We look for the share of Pb replaced by Ge at which the lattice parameter b of Pb4Te2SeS (Pmm2) equals 6.32 Å, allowing a tolerance of 0.03 Å. The answer comes from calculations with PBE in GPAW. Keep in mind that runs exist only for 0, 25, 50, 75 and 100 %, so the answer must be one of these settings.

The first run, at 0 %, gives 6.38 Å.

The search began at one boundary of the settings, where the value proved too high. Moving to the only side left, it tries 25 % and finds 6.22 Å. The target of 6.32 Å lies between the results for 0 % and 25 %, which are neighbouring settings, but neither result is within the tolerance. The closer of the two is 0 %, at 6.38 Å. A straight line between the two results reaches the target at about 9 %.